The search covers 14 crystals that contain oxygen. Mean nearest-neighbour distance is calculated successively with SevenNet-l3i5+D3(BJ) in SevenNet 0.13.0 until a value within 0.020 Å of 2.124 Å is found. Each candidate is listed with its known mean atomic mass.

```
candidate          mean atomic mass (u)
AlGaIn2O6 (R3)                    42.23
SrCO3 (R-3c)                      29.53
HfO2 (CdI2 type)                  70.16
Al2O3 (C2/m)                      20.39
KAgO2 (P2_1/c)                    44.74
ScTaNbAlO8 (Cm)                   39.48
Al3GaO6 (R-3)                     24.67
SrZrO3 (P4mm)                     45.37
Sc3SbO6 (R3)                      35.26
HfTi3O8 (C2/m)                    37.51
Ti2SiGeO8 (I-4m2)                 27.04
ScZr2TaO8 (I-4)                   44.70
CuScO2 (P6_3/mmc)                 35.12
LaMgScO4 (Aem2)                   38.88
```

Among crystals that contain oxygen, a higher mean atomic mass has mostly gone with a larger mean nearest-neighbour distance in earlier results, and the search uses this.

For ScTaNbAlO8, the first candidate, the calculation gives 1.909 Å.

Below target. A candidate with a higher mean atomic mass is taken: SrZrO3, mean atomic mass = 45.37 u, giving 2.187 Å.

A straight line through the last two results puts the target at a mean atomic mass of about 44.04 u. Of the candidates left, ScZr2TaO8 comes nearest, at 44.70 u, and it gives 2.022 Å.

Since the value is below the target, KAgO2 is chosen for its higher mean atomic mass (44.74 u). Result: 2.182 Å.

Status: no match. Expected mean atomic mass range, from the results so far and the search rule: 44.70 u to 44.74 u. Untried candidates in that range: none. Closest result: KAgO2, with 2.182 Å.